Selection of a crystal by formation energy from crystals that contain hafnium

This search looked for a crystal among 8 crystals that contain hafnium whose formation energy came to -0.432 eV/atom within 0.100 eV/atom, calculating each candidate in turn with r2SCAN in the unnamed code.

The mean nearest-neighbour distance of each candidate was known from earlier calculations and is listed in the table below.

| candidate | structure | mean nearest-neighbour distance (Å) |
|---|---|---|
| Zr2Hf4C5N | C2 | 2.3127 |
| Sr2HfPbO6 | P4/mmm | 2.2403 |
| KLaHf2O6 | Amm2 | 2.1911 |
| HfTiGe | P4/nmm | 2.6547 |
| Sr2HfSnO6 | I4/m | 2.1678 |
| HfTi2C3 | I4/mmm | 2.1490 |
| Zr2HfTiO8 | I-4 | 1.9750 |
| HfSi3O8 | P-4m2 | 1.6359 |

For crystals that contain hafnium, earlier results showed that the formation energy was mostly higher where the mean nearest-neighbour distance was larger. The search made use of this.

Sr2HfPbO6 was calculated first and gave -2.717 eV/atom.

The result fell short of the target, and HfTiGe, whose mean nearest-neighbour distance was 2.6547 Å, was chosen for its larger mean nearest-neighbour distance. It gave -0.437 eV/atom.

This crystal was the one sought, and no further candidates were examined.